Which of 9 crystals that contain lanthanum has a band gap of 1.49 eV, within 0.06 eV? We calculate the band gap for one candidate at a time with PBEsol in CP2K. The following table gives the volume per atom of the candidates, taken from earlier calculations.

```json
[
  {"candidate": "LaScGa2O6", "structure": "P4/mmm", "volume per atom (Å³)": 11.17},
  {"candidate": "NaLaHf2O6", "structure": "Fm-3m", "volume per atom (Å³)": 13.32},
  {"candidate": "LaTaO4", "structure": "I-4m2", "volume per atom (Å³)": 16.03},
  {"candidate": "LaNbSi2O8", "structure": "I-4m2", "volume per atom (Å³)": 11.93},
  {"candidate": "LaScTa2O8", "structure": "Cm", "volume per atom (Å³)": 13.15},
  {"candidate": "La2ScAlO6", "structure": "Cm", "volume per atom (Å³)": 15.25},
  {"candidate": "LaIrGe3", "structure": "I4mm", "volume per atom (Å³)": 20.24},
  {"candidate": "La2HS2F", "structure": "P-6m2", "volume per atom (Å³)": 18.41},
  {"candidate": "LaCuSeO", "structure": "P4/nmm", "volume per atom (Å³)": 17.80}
]
```

Among crystals that contain lanthanum, a larger volume per atom has mostly gone with a smaller band gap in earlier results. The search uses this to choose candidates.

The first candidate is LaIrGe3. Its band gap comes out as 0.00 eV. We need a higher value and therefore a smaller volume per atom. The next candidate, LaTaO4 (16.03 Å³), yields 2.27 eV. Drawing a straight line through the last two results gives a volume per atom of about 17.48 Å³ for the target. Next, then, is LaCuSeO (17.80 Å³), with 1.53 eV. The result matches the target of 1.49 eV, so this is the crystal sought. The search ends after three runs.